Finding a target maximum zone-centre phonon frequency without LO shift among crystals of two elements

Question: which of 14 crystals of two elements has a maximum zone-centre phonon frequency without LO shift of 256 cm⁻¹, within 10 cm⁻¹? The maximum zone-centre phonon frequency without LO shift is calculated with r2SCAN in the unnamed plane-wave code, one candidate at a time. From earlier calculations, the mean nearest-neighbour distance is known for every candidate. It is listed below.

| candidate | structure | mean nearest-neighbour distance (Å) |
|---|---|---|
| NiAs | NiAs type | 2.4290 |
| HfZn2 | cubic Laves | 2.7225 |
| In3Sn | C2/m | 3.2731 |
| OsPb | P2_13 | 2.7504 |
| TaW2 | Fmmm | 2.7352 |
| ZrSe2 | I-42d | 2.5386 |
| TiS2 | P4_2/mnm | 2.3693 |
| TiCu | P4/mmm | 2.6950 |
| TiGa3 | Cu3Au type | 2.7935 |
| LaMg7 | P4/mmm | 3.1491 |
| ThRu2 | cubic Laves | 2.8544 |
| LuGa3 | Cu3Au type | 2.9452 |
| RuMo | R-3m | 2.7424 |
| CoN | zinc blende | 1.8249 |

Earlier results for crystals of two elements show a trend. Those with a larger mean nearest-neighbour distance mostly have a lower maximum zone-centre phonon frequency without LO shift. This guides the choice. For ThRu2, the first candidate, the calculation gives 241 cm⁻¹. The result is below the target. So the next pick is TiGa3, with a smaller mean nearest-neighbour distance of 2.7935 Å. It gives 249 cm⁻¹. This crystal matches the target 256 cm⁻¹. The search stops after two runs.